# A target band gap among crystals of space group Cmc2_1

Which of 12 crystals of space group Cmc2_1 has a band gap of 1.425 eV, within 0.200 eV? We calculate the band gap for one candidate at a time with WC in GPAW. The structures were relaxed beforehand with r2SCAN. The mean atomic mass is already known for each candidate.

| candidate | mean atomic mass (u) |
|---|---|
| Mg3Hf2O7 | 45 |
| Ti2N2O | 28 |
| Ga3AsN2 | 52 |
| LiSi2N3 | 18 |
| Cs2Se3 | 101 |
| Ge2N2O | 38 |
| Al4CO4 | 20 |
| Cd3TeS2 | 88 |
| WP2 | 82 |
| Cs2Te3 | 130 |
| Si2N2O | 20 |
| Mg3Se2S | 44 |

Among crystals of space group Cmc2_1, those with a higher mean atomic mass mostly have a smaller band gap, according to earlier results. The search follows this.

The first candidate is Al4CO4. Its band gap comes out as 3.833 eV. Since the value is too high, the next candidate has a higher mean atomic mass. That is WP2, with 82 u. Its result is 0.000 eV. The last two results, joined by a straight line, point to a mean atomic mass of about 59 u. Nearest among the remaining crystals is Ga3AsN2, with 52 u. Its result is 1.335 eV. Ga3AsN2 gives 1.335 eV and so meets the target. That took three runs.